### Tuning the minimum direct gap of MgSn2O3 (single layer) by varying the strain along a shortest lattice vector under uniaxial stress

The question was at which strain along a shortest lattice vector under uniaxial stress MgSn2O3 (single layer) would have a minimum direct gap of 2.57 eV, to within 0.01 eV. Calculations with PBE in GPAW were used to answer it. The crystal structures used here had been relaxed beforehand with LDA. Runs were possible only at the settings 0, +1, +2 and +4 %, so the calculations were limited to these values.

The search began at 0 %, with a result of 2.49 eV.

The value from the first run was too low, and that run had been made at one end of the range of settings. This left only settings on one side, and of these +2 % was run next, giving 2.57 eV.

As this was close enough to 2.57 eV, the search was finished.